A series of PBE calculations with FLEUR was used to identify the biaxial strain in the (100) plane at which the band gap of GeO2 (rutile) comes to 1.42 eV, within 0.02 eV. Structural relaxation had been carried out beforehand using PBEsol. Calculations are available only at the following settings: -0.75, 0, +0.75 and +1.5 %.

The search started at 0 % with a result of 1.53 eV.
This lies above the target. A second run at −0.75 %, needed to determine the direction of change, yields 1.67 eV.
A straight line through the last two runs reaches the target at about +0.59 %. The nearest available setting, +0.75 %, gives 1.42 eV.
This agrees with the target of 1.42 eV within the tolerance, and the search ends after three runs.